Goal: an effective electron mass of 0.057 mₑ, within 0.010 mₑ, among 11 crystals that contain gallium. One candidate per run, calculated with PBE in SIESTA. All calculations use structures relaxed earlier with PBEsol.

The table lists the band gap for each candidate, taken from earlier calculations.

| candidate | structure | band gap (eV) |
|---|---|---|
| LuAlGa2O6 | R3 | 3.147 |
| LiLa4GaO8 | C2/m | 2.795 |
| AlGa2P3 | P3m1 | 1.611 |
| AlGaIn2O6 | Cm | 1.744 |
| GaIn4P5 | Imm2 | 0.943 |
| Ga6SbAsP4 | Cm | 0.879 |
| Zn3Ga2O6 | R3m | 1.178 |
| AlGa2SbAs2 | Pmn2_1 | 0.686 |
| ScGaIn2O6 | R3 | 2.388 |
| Y2AlGaP4 | Cm | 0.870 |
| YAl4GaN6 | Cm | 2.864 |

In earlier results on crystals that contain gallium, band gaps and effective electron masses mostly rise together, a larger band gap going with a larger effective electron mass. The search relies on this.

LuAlGa2O6 comes first and gives 0.315 mₑ.

This is too high, so the next candidate has a smaller band gap: ScGaIn2O6, with 2.388 eV. It gives 0.274 mₑ.

Too high. A candidate with a smaller band gap is next, AlGa2P3 (1.611 eV), which gives 0.373 mₑ.

Against the rule of thumb, AlGa2P3 moved the result away from the target. Band gap alone does not decide, and the search goes on. Next, with a smaller band gap: AlGa2SbAs2 (0.686 eV), giving 0.052 mₑ.

The search stops here, since this crystal matches 0.057 mₑ.